# Searching crystals that contain chromium for a wanted mean nearest-neighbour distance

Which of 13 crystals that contain chromium has a mean nearest-neighbour distance of 2.5339 Å, within 0.0200 Å? We calculate the mean nearest-neighbour distance with PBE in GPAW, one candidate at a time.

Each candidate has a known mean atomic mass, as follows:

```
candidate,mean atomic mass (u)
TaCr (Cmmm),116.5
CrFeNi2 (P4mm),56.3
TaCrC2 (R-3m),64.2
TiCrC (R3m),37.3
SrCr2As2 (I4/mmm),68.3
NaCrF3 (Cmcm),26.4
CaNbCrPbO6 (F-43m),48.8
MgCr4Se8 (R3m),66.5
CrGeTe2 (Pnnm),95.0
ZnCr2Se4 (spinel),69.3
HfNbCrN3 (I4mm),60.9
VCrP2 (Imm2),41.2
Zr2CrCN2 (P-3m1),45.7
```

Earlier results for crystals that contain chromium show that a higher mean atomic mass mostly goes with a larger mean nearest-neighbour distance. This guides the choice. We calculate TaCrC2 first. It gives 2.1414 Å. The result is below the target. Next: a crystal with a higher mean atomic mass, namely CrGeTe2 (95.0 u). Result: 2.8732 Å. Since the result is too high, we choose a crystal with a lower mean atomic mass. This is SrCr2As2, at 68.3 u. Its result is 2.6473 Å. Above the target. Next candidate: MgCr4Se8, with a lower mean atomic mass of 66.5 u. Result: 2.5263 Å. This crystal meets the target of 2.5339 Å. The search ends after four runs.